### Screening crystals with the zinc-blende structure that contain carbon for a wanted Young's modulus

Among 8 crystals with the zinc-blende structure that contain carbon, which one has a Young's modulus of 111.78 GPa, within 8.00 GPa? We calculate the Young's modulus one candidate at a time with PET-OMat-S in UPET. The earlier calculations give us the mean nearest-neighbour distance of every candidate, as the table shows:

```
candidate,mean nearest-neighbour distance (Å)
GeC,1.99
TaC,2.09
SiC,1.89
NbC,2.11
TiC,2.05
ZrC,2.21
SnC,2.20
HfC,2.18
```

Among earlier results for crystals with the zinc-blende structure that contain carbon, those with a larger mean nearest-neighbour distance mostly have a lower Young's modulus, so that is what guides the choice here.

Our first pick is SnC. It comes out at 211.13 GPa.

We're above the target, so we pick ZrC, whose mean nearest-neighbour distance of 2.21 Å is larger. That gives 112.34 GPa.

This is the one we wanted, and the search ends after two runs.